Here is a search problem. Which of these 10 crystals that contain gallium has a density of 11.4 g/cm³ to within 0.2 g/cm³? We answer it with VASP at the PBEsol level, one candidate after another. The candidates and their known mean atomic mass are as follows.

| candidate | structure | mean atomic mass (u) |
|---|---|---|
| Hf2GaC | R-3m | 110 |
| AlGa3O6 | Pm | 33 |
| Zn4GaCuO6 | P2/m | 41 |
| Mn3GaFe3P | P-4m2 | 54 |
| Ga3AlN4 | Cm | 37 |
| Ga2Mo3 | P4/mbm | 85 |
| Al4GaB3Sb8 | Cm | 74 |
| GaBPN | Pmc2_1 | 31 |
| BaGaSnH | P3m1 | 82 |
| Nd2AlGaO6 | R-3 | 48 |

This trend holds for crystals that contain gallium in earlier results: a higher mean atomic mass mostly comes with a higher density. It helps us decide which candidate to try. As a first try we take Zn4GaCuO6. The calculated density is 6.9 g/cm³. Being below the target, the result points to a higher mean atomic mass. For BaGaSnH (mean atomic mass 82 u), the calculation gave 5.9 g/cm³. The value for BaGaSnH went the wrong way. This shows that the mean atomic mass is only a rough guide. Since the result is too low, Hf2GaC comes next. Its mean atomic mass of 110 u is higher. The calculation gives 11.5 g/cm³. So this crystal is the one we were looking for.